Which of the crystals of four elements has the wanted formation energy

The target is a formation energy of -0.321 eV/atom, within 0.060 eV/atom, and the candidates are 9 crystals of four elements. Calculations with vdW-DF-cx in VASP are run for one of them at a time.

We already know the mean atomic mass of all candidates, as follows.

\begin{tabular}{lrr}
\hline
candidate & structure & mean atomic mass (u) \\
\hline
Zr2Nb2CN3 & R-3m & 52.8 \\
Li2PbBiP & P4mm & 92.2 \\
Zr2Ti2CN3 & R-3m & 41.5 \\
CrFe2Co2Ni7 & P-4m2 & 57.7 \\
AlGa2InTe4 & P3m1 & 99.0 \\
NiPdPtRu & Pmmm & 115.3 \\
Mn2GaNiN & P4/mmm & 50.5 \\
MnCo3Ni3Pt & P-4m2 & 75.4 \\
V2CoNi2Si4 & P3m1 & 43.4 \\
\hline
\end{tabular}

Among crystals of four elements, a higher mean atomic mass has mostly gone with a higher formation energy in earlier results. We use this to decide which candidate to try. The first candidate is Zr2Ti2CN3, and its formation energy comes out as -1.690 eV/atom. That is too low, so we turn to a crystal with a higher mean atomic mass: AlGa2InTe4, whose mean atomic mass is 99.0 u. It gives -0.289 eV/atom. The value for AlGa2InTe4, -0.289 eV/atom, meets the target of -0.321 eV/atom, and we needed two runs in total.